Using PBEsol in VASP 6.6.1, we seek the biaxial strain in the (10-10) plane for which the in-plane stress of YZnPO (R-3m) comes to -2.673 GPa, allowing a tolerance of 0.400 GPa. Runs were possible at -1.6, -0.8, +0.8 and +1.6 % and at no other settings, which limits the question to these points.

We begin at +0.8 %, which yields 1.634 GPa. The value so far was too high. Because more stretching needs more tensile stress, the next run used -1.6 %, which gave -3.580 GPa.

With the target bracketed by the runs at -1.6 % and +0.8 %, the next calculation at -0.8 % gives -1.736 GPa. Although the results for the adjacent settings -1.6 % and -0.8 % enclose the target of -2.673 GPa, both lie outside the tolerance, so the search found no suitable setting. The closest is -1.6 %, with -3.580 GPa, and a straight-line estimate puts the crossing at about -1.21 %.

All of these runs are collected in the following table in the order in which they were carried out.

```
strain (%)	in-plane stress (GPa)
0.8	1.634
-1.6	-3.580
-0.8	-1.736
```